## Pressure needed for a chosen lattice parameter a in Si5SnC6 (C2)

This entry tracks a search for the pressure that brings the lattice parameter a of Si5SnC6 (C2) to 9.810 Å, within 0.010 Å, using GFN1-xTB calculations in tblite. Bear in mind that we can only look at 0, 5, 10, 15 and 20 GPa, since those are the settings for which runs can be done here.

The search begins at 0 GPa, which gives 10.088 Å. The value so far is too high. Since pressure usually shortens the lattice parameters, the next setting to try is 5 GPa, which gives 10.006 Å. A straight line through the last two runs reaches the target at about 17.0 GPa. The nearest available setting is 15 GPa, which gives 9.867 Å. A straight-line estimate through the last two runs lands at about 19.1 GPa. Since 20 GPa is the nearest available setting, that was run next, giving 9.806 Å. The search is finished: the result lies within the tolerance, reached in four runs.